Search over biaxial strain in the (0001) plane for a target volume per atom of Na6S5O (P31m)

The aim is a volume per atom of 21.122 Å³ for Na6S5O (P31m), within 0.060 Å³, and the biaxial strain in the (0001) plane needed for it is determined by calculation (PET-OMAD-S, UPET 0.3.1). Calculations can be carried out only at the following settings: 0, +1.2, +2.4 and +3.6 %.

A first run was made at 0 %, giving 20.742 Å³. With the value so far being too low, the search is moved towards +1.2 %, because stretching a crystal usually gives it more volume. This run gives 21.139 Å³.

The result lies within the tolerance of the target, and no further runs are made. In total, two runs were required. By interpolation between the runs, a value of exactly 21.122 Å³ is expected at about +1.15 %.